One of 15 crystals of two elements with a shear modulus of 114.5 GPa, within a tolerance of 3.0 GPa, is sought. The candidates are calculated in turn with MACE-MPA-0, using MACE.

The table below lists the mean nearest-neighbour distance of the candidates, as obtained in earlier calculations.

| candidate | structure | mean nearest-neighbour distance (Å) |
|---|---|---|
| FeCo3 | Cu3Au type | 2.519 |
| In4Ag3 | I4/mmm | 3.047 |
| In2O3 | Pbcn | 2.169 |
| ZnAu | CsCl type | 2.758 |
| La3Al | Cu3Au type | 3.523 |
| TiAl | NiAs type | 2.837 |
| CuIr2 | I4/mcm | 2.421 |
| Nb5C6 | P6_3/mcm | 2.212 |
| Co3Au | Cu3Au type | 2.618 |
| Fe3Sn | Fm-3m | 2.608 |
| Si5Pb3 | Amm2 | 2.509 |
| Ni3Pd | P-6m2 | 2.502 |
| LaSi6 | P4/nbm | 2.582 |
| Al7Ni3 | Im-3m | 2.454 |
| KBi2 | cubic Laves | 3.588 |

The selection makes use of the observation, from earlier results for crystals of two elements, that a larger mean nearest-neighbour distance is mostly accompanied by a lower shear modulus. The first candidate is Fe3Sn, for which a shear modulus of 50.5 GPa is obtained. Since the value falls short of the target, a candidate with a smaller mean nearest-neighbour distance is chosen, namely Nb5C6 (2.212 Å). The calculation yields 112.4 GPa. This crystal is therefore the one that was sought, and the search ends.